This section identifies which of 12 crystals that contain oxygen has a band gap of 3.51 eV, within 0.20 eV. We calculated candidates one by one with HSE06 in VASP. For each candidate, the table gives the known mean atomic mass.

```
candidate   structure  mean atomic mass (u)
Be4SO3           Imma                  14.5
ZrZnO3         I4/mcm                  40.9
Ca3GeO          Pm-3m                  41.8
ScVO4        I4_1/amd                  26.6
ScAlGa2O6        C2/m                  30.7
SiO2             C2/m                  20.0
Ba8S7O          P-3m1                  83.7
BaCaAlRuO6      F-43m                  40.1
AlGaCu2O4        P2/c                  36.0
CuAgBi2O4       P-6m2                  81.7
GeO2         P4_12_12                  34.9
BaCaSnO4       Cmc2_1                  51.4
```

Earlier results for crystals that contain oxygen show that those with a higher mean atomic mass mostly have a smaller band gap. We used this to guide the choice.

We began with Be4SO3, which gives 5.53 eV. To lower the result, we chose AlGaCu2O4, whose mean atomic mass is higher (36.0 u). This gives 3.00 eV. The linear estimate for the mean atomic mass is 31.7 u. Among those left, ScAlGa2O6 is closest, at 30.7 u. Its value is 3.62 eV. The result lies within the tolerance. This crystal is the one sought for a target of 3.51 eV, found after three runs.